## Screening crystals of space group R-3m for a chosen band gap

Which of 9 crystals of space group R-3m has a band gap of 5.6 eV, within 0.2 eV? We calculate the band gap one candidate at a time with HSE06@PBE in GPAW 26.7.0. The structures were relaxed beforehand with PBEsol. Known values of the mean atomic mass for the candidates:

```
candidate  mean atomic mass (u)
Ag2Ge2O3                     58
CsKCl2                       61
B6Sb                         27
CaZnO2                       34
BaPbS2                      102
Ge2TeSe                      88
BaHgSe2                     124
Na2Li2SO                     18
LiHF2                        11
```

Earlier results for crystals of space group R-3m show that a higher mean atomic mass mostly goes with a smaller band gap. This guides the choice.

We start with Ge2TeSe, which gives 0.5 eV. Since the result is too low, the next candidate has a lower mean atomic mass: Na2Li2SO, at 18 u, giving 2.9 eV. Below target. LiHF2 has a lower mean atomic mass, 11 u, and gives 10.5 eV. Across three runs, the search did not reach its goal. The data and the guiding rule place the wanted mean atomic mass between 11 u and 18 u. There is no untried candidate in that interval. The nearest value was 2.9 eV, for Na2Li2SO.